This section asks what biaxial strain in the (010) plane brings the density of NbWMo2Se8 (Pmm2) to 7.24 g/cm³. A tolerance of 0.02 g/cm³ applies, and the calculations use r2SCAN+D3(BJ) in the unnamed plane-wave code. Runs can be carried out at -1.5, -0.75, 0, +0.75 and +1.5 %, and at no other setting.

The search begins at 0 %, which yields 7.32 g/cm³. So far the value is too high. The relevant fact is that stretching a crystal usually lowers its density. Accordingly, +0.75 % is tried next. Its result is 7.24 g/cm³. This meets the target of 7.24 g/cm³ within the tolerance. Two runs were needed in total.